**Which of the crystals of the WC type that contain silver reaches the wanted Fermi velocity**

This section follows a search through 8 crystals of the WC type that contain silver for a Fermi velocity of 2.9 ×10⁵ m/s, with a tolerance of 0.3 ×10⁵ m/s, where each candidate was calculated in turn with PBEsol in GPAW.

Known values of the mean atomic mass for all candidates are collected in the following table.

| candidate | mean atomic mass (u) |
|---|---|
| InAg | 111 |
| AgRu | 104 |
| NbAg | 100 |
| AgSn | 113 |
| NiAg | 83 |
| CoAg | 83 |
| AgPt | 151 |
| AgMo | 102 |

Earlier results for crystals of the WC type that contain silver show that those with a higher mean atomic mass mostly have a higher Fermi velocity, and this guided the choice of candidates. AgRu is taken first, and its Fermi velocity comes to 3.4 ×10⁵ m/s. The value is too high, which points to a crystal with a lower mean atomic mass, and AgMo, whose mean atomic mass is 102 u, yields 5.9 ×10⁵ m/s. The result for AgMo moved away from the target, against the rule of thumb, so the mean atomic mass is evidently not all that counts. The search goes on. Since the result lies above the target, the next candidate has a lower mean atomic mass. It is NiAg, at 83 u, and it gives 3.0 ×10⁵ m/s. The value is close enough to 2.9 ×10⁵ m/s to identify this crystal as the one sought, after three runs.